Volume per atom of FeCo (CsCl type) as a function of biaxial strain in the (001) plane

Task: find the biaxial strain in the (001) plane that brings the volume per atom of FeCo (CsCl type) to 11.813 Å³ (tolerance 0.020 Å³). Method: PBE, program: SIESTA. The set of settings for which results can be obtained is limited to -2, -1, 0, +1 and +2 %.

Starting at 0 % gives 11.614 Å³. The value so far is too low. Since stretching a crystal usually gives it more volume, the next run uses +1 %. It gives 11.710 Å³. A straight line through the last two runs reaches the target at about +2.1 %. The nearest available setting is +2 %, which gives 11.807 Å³. The result lies within the tolerance, and the search stops here, after three runs.

All runs are summarised below, in the order of execution.

| strain (%) | volume per atom (Å³) |
|---|---|
| 0 | 11.614 |
| 1 | 11.710 |
| 2 | 11.807 |